The goal is a band gap of 1.67 eV for LaTi2AgO6 (P4/mmm), within 0.01 eV, by adjusting the biaxial strain in the (001) plane. The runs below were done with PBEsol in FLEUR MaX-R8.1. Before these calculations, the structures had been relaxed with a different method, PBE. Only the following settings can be run: 0, +1.2, +2.4 and +3.6 %.

Starting at 0 %, the calculation gives 1.79 eV.

At an end of the range, the first value was too high. There is nothing further out to try, so the search steps inward to +1.2 %, where the value is 1.75 eV.

Fitting a straight line to the last two runs gives roughly +3.6 %. Taking the nearest available setting, +3.6 %, the result is 1.67 eV.

That counts as a match for the target, and the search is finished after three runs.